## Point defects in crystals that contain antimony: locating a target substitution energy

Calculations with SevenNet-0 in SevenNet, done one candidate at a time, are used to find which of 8 point defects in crystals that contain antimony has a substitution energy of −0.406 eV within 0.050 eV. The table lists the distance to the site's neighbours for each candidate, known from earlier calculations.

```
candidate    crystal structure                                                             defect  mean distance to neighbours (Å)
GaInSb2                  P-4m2                                         Cd-doped, cell of 32 atoms                            2.841
Al3In5Sb6P2                 Pm                                          N-doped, cell of 32 atoms                            2.062
AlGa2Sb3                 I-4m2  Zn-doped, −1% biaxial strain in the (001) plane, cell of 30 atoms                            2.658
Mo3Sb7                   Im-3m                                         As-doped, cell of 40 atoms                            2.864
InAlSb2                  I-42d                                         Te-doped, cell of 32 atoms                            2.882
GaSb               zinc blende                                         Be-doped, cell of 32 atoms                            2.528
AlIn4Sb3N2                 R3m                                         Se-doped, cell of 30 atoms                            2.791
AlIn2SbAs2                P3m1                                         Si-doped, cell of 24 atoms                            2.598
```

Earlier results for point defects in crystals that contain antimony show that those with a larger distance to the site's neighbours mostly have a lower substitution energy. This guides the choice among the candidates.

Starting with As-doped Mo3Sb7 gives −0.274 eV.

Since the result exceeds the target, Te-doped InAlSb2 follows, its distance to the site's neighbours being larger at 2.882 Å. The result is −0.380 eV.

The search ends here, since this crystal meets the target of −0.406 eV.